Among 11 crystals of four elements, one with a density of states near the Fermi level of 0.632 states/eV per atom ± 0.010 states/eV per atom is to be found. rVV10 calculations in VASP are made for one candidate at a time. Prior to these calculations, the structures were relaxed with PBE.

Already available for all candidates is the mean atomic mass, as listed below.

| candidate | structure | mean atomic mass (u) |
|---|---|---|
| Sr2TiNbO6 | P4/mmm | 41.20 |
| PtGe3Se2S2 | Imm2 | 79.38 |
| TiNbPb2O6 | P4/mmm | 65.12 |
| Hf3Co3Si2Ge | P-62m | 93.45 |
| Ca2TiNbO6 | P4/mmm | 31.69 |
| In2NiCu2Ag | P-6m2 | 87.22 |
| Sr2CoWS6 | Fm-3m | 61.04 |
| Ga2InSbN4 | P-42m | 54.01 |
| Zr2TiNbSi4 | Pm | 54.45 |
| Zr2HfTiSi4 | Pm | 65.14 |
| RuMoTe2Se2 | P2/m | 101.69 |

Among crystals of four elements, a higher mean atomic mass has mostly been found together with a higher density of states near the Fermi level in earlier results. The choice of the next candidate was guided by this. The first candidate is TiNbPb2O6, for which 0.259 states/eV per atom is obtained. The result is below the target. Hf3Co3Si2Ge, whose mean atomic mass is higher (93.45 u), is calculated next, and 0.635 states/eV per atom is obtained. Since the result lies within the tolerance of the target, the search among the crystals is ended here, after two runs.